For ZnO (wurtzite), we look for the biaxial strain in the (0001) plane that brings the mean nearest-neighbour distance to 2.0003 Å, to within 0.0010 Å, using WC calculations in SIESTA. For this, the options are 0, +1.2, +2.4 and +3.6 %, with nothing outside that list.

The first run, at 0 %, gives 1.9752 Å. The current value is too low. It is known that stretching a crystal usually moves its atoms apart, so +1.2 % is the sensible next setting. It gives 1.9816 Å. That moved in the right direction, though not far enough. Going on to +2.4 % gives 1.9907 Å. Drawing a straight line through the last two results puts the target near +3.7 %. We run the nearest available setting, +3.6 %, and get 2.0006 Å. This result is within tolerance, and the search is done.